The target was a band gap of 1.979 eV for PbTiO3 (R3m), within 0.009 eV, reached by varying the strain along [0001] under uniaxial stress. The calculations used LDA in GPAW 26.7.0. The geometries came from an earlier relaxation with PBEsol. Runs were possible only at -2, -1, 0, +1 and +2 %.

The first run, at 0 %, gave 2.029 eV. The value was above the target. With a single run the direction was unknown, so a second run followed at +2 %, giving 2.125 eV. The last two results, joined by a straight line, pointed to about -1.0 %. The nearest setting was -1 %, which gave 1.983 eV. This met the target: at -1 % the result was 1.983 eV, after three runs.